### A search of crystals that contain strontium for a specified formation energy

The task was to identify which of 11 crystals that contain strontium has a formation energy of -2.518 eV/atom within 0.100 eV/atom. The formation energy was computed successively for individual candidates with PBEsol in VASP. The following table gives the volume per atom of the candidates, taken from earlier calculations.

| candidate | structure | volume per atom (Å³) |
|---|---|---|
| BaSr3Cl8 | Pm-3m | 28.537 |
| Sr2CdHg4Sn | R-3m | 25.475 |
| Sr2CaBi2 | P-3m1 | 37.497 |
| BaSrNiAsO6 | P4/nmm | 11.544 |
| Sr4Li4Al3Sn | P3m1 | 27.559 |
| SrIrO3 | cubic perovskite | 12.352 |
| SrZr2SnO6 | P4/mmm | 14.108 |
| Sr2MnAlO6 | P4/mmm | 10.781 |
| SrAgSCl | P4/nmm | 22.006 |
| Sr3CaHf2Sn2O12 | P-4 | 13.172 |
| Ba2SrRuSe6 | R-3 | 27.860 |

Among crystals that contain strontium, a larger volume per atom has mostly been found together with a higher formation energy in earlier results, and the selection of candidates was guided accordingly.

The search started with Sr2CdHg4Sn, whose formation energy comes out as -0.462 eV/atom.

To lower the result, we selected a crystal with a smaller volume per atom: Sr2MnAlO6, at 10.781 Å³. Its calculation yields -2.584 eV/atom.

This crystal thus satisfies the target of -2.518 eV/atom within the tolerance and is the one sought.